Using HSE06 in VASP, we work through 12 crystals of three elements, one at a time, in search of a minimum direct gap of 7.853 eV within 0.100 eV. The calculations start from crystal structures relaxed with PBE. For all candidates, the mean atomic mass is known in advance, as the following table shows.

| candidate | mean atomic mass (u) |
|---|---|
| KMgSb (P4/nmm) | 62 |
| YGa2N3 (P-3m1) | 45 |
| ZrTi3O8 (Pm) | 30 |
| TiSn3O8 (Immm) | 44 |
| MgZn3O4 (P-43m) | 36 |
| GaInP2 (P-4m2) | 62 |
| Ga4AsP3 (Cm) | 56 |
| AlIn3As4 (P-43m) | 84 |
| Si2CO6 (C222) | 18 |
| BiVO4 (I4_1/amd) | 54 |
| Mg2SeS (P-4m2) | 40 |
| WMo2Si6 (C222) | 60 |

Earlier results for crystals of three elements show that those with a higher mean atomic mass mostly have a smaller minimum direct gap. This guides the choice of candidates.

For the first candidate, YGa2N3, the calculation yields 2.517 eV.

The value falls short of the target, so we move to ZrTi3O8, whose mean atomic mass of 30 u is lower. It gives 4.612 eV.

We continue with Si2CO6, whose mean atomic mass is lower at 18 u, because the last result is too low. This yields 7.822 eV.

The value lies within the tolerance, so this is the crystal in question and no further candidates need checking.